# Screening crystals that contain carbon for a target elastic constant C11

Among 12 crystals that contain carbon, we look for one whose elastic constant C11 lies within 10.00 GPa of 166.39 GPa. The calculations use UPET 0.3.1 at the PET-OMAD-S level, one candidate at a time. Earlier calculations give the following values of volume per atom for the candidates.

```
candidate         volume per atom (Å³)
Si5C (P3m1)                     16.507
Zr2VC3 (P-3m1)                  11.268
Si5CN8 (F-43m)                   7.749
TaSiC2 (I-42d)                  12.123
Ta3VC2N2 (P3m1)                 10.419
Ta3GeSnC3 (R3m)                 15.983
VSiC2 (P6_3mc)                  10.857
Sn2CS (P6_3/mmc)                17.674
TaNbC2 (P4/mmm)                 10.981
TaNbCN (P31m)                   10.957
Ti2NbCN2 (I4mm)                  9.949
SiSn3C6 (R3m)                   13.060
```

Earlier results for crystals that contain carbon show that those with a larger volume per atom mostly have a lower elastic constant C11, and this guides the choice of the next candidate.

The first candidate is Ta3GeSnC3, with a calculated elastic constant C11 of 218.42 GPa.

The result lies above the target. We therefore move to a larger volume per atom and try Si5C (16.507 Å³), which gives 169.52 GPa.

With this result inside the tolerance, the crystal sought has been found.